Here the goal is a transverse speed of sound of 3.513 km/s for HfN (rock salt), within 0.100 km/s, and the setting to vary is share of Hf replaced by Sc. All runs use PBEsol in VASP. Runs were only possible at 0, 25, 50, 75 and 100 %, so the answer is limited to those points.

Starting at 25 %, the result is 3.938 km/s. Since the value is too high and a single point gives no direction, I tried 0 % next, which gives 3.469 km/s. That matches 3.513 km/s within tolerance, so the search is done. Exactly 3.513 km/s would fall at about 2.3 %, interpolated between the runs.